For MgCd2Se2S (Imm2), the biaxial strain in the (001) plane is varied until the mean nearest-neighbour distance comes to 2.497 Å within 0.001 Å. Method: LDA, program: CP2K. No settings other than -3.6, -2.4, -1.2 and 0 % can be run.

The search begins at 0 %, which gives 2.514 Å. Because stretching a crystal usually moves its atoms apart, and the value obtained so far is too high, the search was moved to −2.4 %. This run gave 2.503 Å. A straight line through the last two runs reaches the target at about −3.7 %. The nearest available setting, −3.6 %, gives 2.497 Å. The value is within the tolerance, and the search was stopped here, after three runs.